### The density of Au (fcc) as a function of share of Au replaced by Co

The target is a density of 12.2 g/cm³ for Au (fcc), within 0.4 g/cm³. We calculate with EAM in LAMMPS 22 Jul 2025 to locate the share of Au replaced by Co that gives it. Runs are available at 0, 25, 50 and 75 % and at no other setting.

A first calculation at 50 % gives 15.1 g/cm³. The result is too high. One point does not fix the direction, so we test 75 %, which yields 12.3 g/cm³. This falls inside the tolerance, and no further run is needed.